The search concerns 10 crystals of space group I-4. The aim is to find one with a minimum direct gap of 4.1 eV ± 0.1 eV, calculating the candidates one at a time with PBE in FLEUR MaX-R8.1.

For all candidates, the mean atomic mass is known in advance. The values are as follows.

| candidate | mean atomic mass (u) |
|---|---|
| Ga2HgTe4 | 121 |
| Ga2CdSe4 | 81 |
| AlGaCu2S4 | 44 |
| ZrHfGe2O8 | 45 |
| In2CdTe4 | 122 |
| ZrHfTi2O8 | 41 |
| Ga5As4P | 68 |
| Zr2SiGeO8 | 34 |
| Ga2CdTe4 | 109 |
| ZnGa2Se4 | 74 |

Previous results for crystals of space group I-4 relate the two properties. Those with a higher mean atomic mass mostly have a smaller minimum direct gap, and this directs the choice. For the first candidate, ZrHfTi2O8, the calculated minimum direct gap is 3.3 eV. A value below the target calls for a lower mean atomic mass. The choice is Zr2SiGeO8, whose mean atomic mass is 34 u, and its result is 4.1 eV. Zr2SiGeO8 meets the target with 4.1 eV.